On the biaxial strain in the (001) plane required for a specified band gap in Al4Bi2O9 (Pbam)

This section seeks the biaxial strain in the (001) plane for which Al4Bi2O9 (Pbam) attains a band gap of 2.61 eV, allowing a deviation of 0.01 eV. The band gap is calculated with PBE using CP2K 2026.2. Runs were possible at -2, -1, 0, +1 and +2 % only, and the discussion below is confined to these settings.

At -1 %, the initial calculation yields a value of 2.48 eV. The value lies below the target. To establish the direction of the dependence, the calculation is repeated at 0 %, where the result is 2.53 eV. A linear estimate based on the last two runs places the target near +1.6 %. The closest setting that can be used is +2 %, and there the result is 2.61 eV. The result agrees with the target of 2.61 eV to within the tolerance, so no further runs are required.

The runs described above are collected in the table below, in the order in which they were carried out.

```
strain (%)  band gap (eV)
-1                   2.48
0                    2.53
2                    2.61
```